**Searching among crystals with the wurtzite structure for a given band gap**

One of 10 crystals with the wurtzite structure is wanted whose band gap is 1.6 eV within 0.1 eV. The band gap comes from rVV10 runs in Quantum ESPRESSO, one crystal per run.

Table: mean nearest-neighbour distance of each candidate, from earlier calculations.

\begin{tabular}{lr}
\hline
candidate & mean nearest-neighbour distance (Å) \\
\hline
GaSb & 2.69 \\
ZnSe & 2.49 \\
MoN & 1.99 \\
SiC & 1.91 \\
AlAs & 2.49 \\
GaP & 2.39 \\
GaAs & 2.49 \\
GeTe & 2.84 \\
HgSe & 2.72 \\
GaN & 1.98 \\
\hline
\end{tabular}

The mean nearest-neighbour distance serves as a guide here, since earlier results for crystals with the wurtzite structure show that a larger mean nearest-neighbour distance mostly comes with a smaller band gap.

First run: ZnSe, giving 0.9 eV.

The result is below the target. We move to a smaller mean nearest-neighbour distance and take GaP (2.39 Å), which gives 1.2 eV.

Below the target. Next is MoN, whose mean nearest-neighbour distance is smaller at 1.99 Å, with a result of 0.0 eV.

MoN gives a result further from the target than its mean nearest-neighbour distance would suggest. The mean nearest-neighbour distance is not all that counts, and the search goes on. Since that is too low, SiC, with a smaller mean nearest-neighbour distance of 1.91 Å, is next. Result: 2.5 eV.

A straight line through the last two results gives a target mean nearest-neighbour distance of about 1.94 Å. GaN, at 1.98 Å, is the closest one left and yields 1.5 eV.

It meets the target 1.6 eV, and the search ends with this crystal.